The task is to find the pressure at which Co2N (Pnnm) has a volume per atom of 8.85 Å³, to within 0.01 Å³. The volume per atom is calculated with PBEsol in the unnamed plane-wave code. Only the settings -2, -1, 0, 0.3, 0.7, 1.5, 3, 5 and 10 GPa are available for the runs, so the answer has to be one of these.

Starting at 0.7 GPa, we obtain 8.79 Å³. The value so far is too low. Since pressure lowers the volume per atom, the next setting to try is −1 GPa, which gives 8.85 Å³. This meets the target of 8.85 Å³ within the tolerance, and the search ends.